## A survey of crystals that contain phosphorus for a chosen volume per atom

We seek, among 10 crystals that contain phosphorus, a crystal whose volume per atom equals 25.99 Å³ to within 0.50 Å³, calculating the volume per atom of each candidate in turn with VASP using GAM.

The following table records the mean atomic mass, already known for every candidate.

| candidate | mean atomic mass (u) |
|---|---|
| AlIn4P5 (I-4m2) | 64 |
| SiPbP2 (I-42d) | 74 |
| AlGa3P2N2 (I4/mmm) | 41 |
| SrCa2PN (P4/mmm) | 43 |
| AgPN2 (I-42d) | 42 |
| Sr2NiCuP2 (P-6m2) | 60 |
| Al5Sb3P2 (R3m) | 56 |
| Ga2PN (P4/mmm) | 46 |
| Cd2GeSnAsP3 (P1) | 73 |
| Al3GaP2N2 (I4/mmm) | 30 |

Among crystals that contain phosphorus, earlier results indicate that a higher mean atomic mass mostly goes together with a larger volume per atom, which served as a guide in selecting the next candidate.

Calculated first, Al3GaP2N2 has a volume per atom of 12.56 Å³.

Too low a result leads next to AlIn4P5, whose mean atomic mass of 64 u is higher, and the calculation gives 24.98 Å³.

Since the target is undershot, the next candidate is Cd2GeSnAsP3, whose mean atomic mass is higher at 73 u, and it returns 25.78 Å³.

This crystal is therefore the one that was sought, and the search ended there.